Calculations with MACE-MPA-0, performed with MACE, are used to establish at which thickness of a film with (001) faces the mean nearest-neighbour distance of RbCl (rock salt) comes to 3.3106 Å within 0.0010 Å. The settings open to calculation are restricted to 6.7, 10, 13.4 and 16.7 Å.

A first calculation is made at 6.7 Å, giving 3.2900 Å. The first run was made at the outermost setting available, and the value it gave lies below the target. Only settings on one side therefore remain, and the next run is made at 13.4 Å, which gives 3.3054 Å.

A further step in the same direction is needed, and the run at 16.7 Å gives 3.3105 Å. This value lies within the tolerance of the target, so the search is concluded after three runs.